## On the biaxial strain in the (0001) plane at which MoSeS (P-6m2) attains a set volume per atom

At which biaxial strain in the (0001) plane does the volume per atom of MoSeS (P-6m2) come to 18.12 Å³, within 0.03 Å³? Calculations with PET-OMat-S+D3(BJ), run in UPET, are used to answer this. Only the settings -2.25, -1.5, -0.75 and 0 % can be used for runs.

A first run at -2.25 % gives 17.92 Å³. So far the result is too low. It is known that stretching a crystal usually gives it more volume. The next setting was therefore -1.5 %, which gave 18.13 Å³. This is within the tolerance of the target, and the search ends.